# Which pressure gives the wanted change in volume per atom for CF4 (C2/c)

Target: a change in volume per atom of -27.9 % for CF4 (C2/c), within 0.6 %. The setting to vary is the pressure. All runs use HSE06+D3 in VASP. Only 2, 4, 6 and 8 GPa can be used. Other settings are not available for runs.

At 6 GPa, the first calculation gives -25.9 %.
That is too high. The direction is not yet known. A second run goes at 2 GPa. It gives -15.5 %.
Wrong direction. The next run goes to the other side, at 8 GPa. It gives -29.1 %.
No available setting reaches -27.9 % within the tolerance. The target lies between the results of 6 GPa and 8 GPa, which are neighbours. Of these, 8 GPa is closer, at -29.1 %. The line joining the two results meets the target at about 7.2 GPa.